The task is to find, among 12 crystals that contain titanium, one with a shear modulus of 142 GPa within 5 GPa. The shear modulus is calculated with SevenNet-0 in SevenNet, candidate by candidate.

Known formation energy of the candidates, from earlier calculations:

```
candidate          formation energy (eV/atom)
TiNbN2 (P-6m2)                          -1.31
Ti3Co2Mo (Fmm2)                         -0.39
TiZn2Co (P4/mmm)                        -0.16
MgTiO3 (C2/m)                           -2.95
TiAu3Pt5 (Imm2)                         -0.31
Ti3CN2 (P-3m1)                          -1.52
Ti3Nb2Cr3N8 (Pm)                        -1.03
TiTa7 (P2/m)                             0.00
Hf2Ti2NbC5 (Imm2)                       -0.86
Ti4TeSe3 (P-6m2)                        -0.98
MgTi2Se2S2 (C2/m)                       -1.30
Hf2TiTaSi4 (Pm)                         -0.76
```

Earlier results show that for crystals that contain titanium the formation energy and the shear modulus mostly move in opposite directions: a higher formation energy, a lower shear modulus. The choice follows this rule.

We start with TiZn2Co. Its shear modulus comes out as 46 GPa.

The result is below the target, so the next candidate has a lower formation energy. Ti3CN2, at -1.52 eV/atom, gives 154 GPa.

A linear estimate from the last two results places the target near a formation energy of -1.37 eV/atom. The closest remaining candidate is TiNbN2, at -1.31 eV/atom, which gives 142 GPa.

The target of 142 GPa is met, and the search ends with this crystal.